A search was made for the pressure that brought the lattice parameter a of In12CuAg2Au (Pmm2) to 4.5180 Å, within 0.0010 Å, using calculations with PET-MAD-S 1.6 in UPET. Only the settings 0, 0.5, 1 and 2 GPa were accessible to the calculations.

Starting at 0 GPa, the calculation gave a value of 4.5288 Å. The current value was too high, and because pressure usually shortens the lattice parameters, the search turned to the side this implied. At 1 GPa the result was 4.5179 Å. This met the target of 4.5180 Å within the tolerance, and no further runs were made.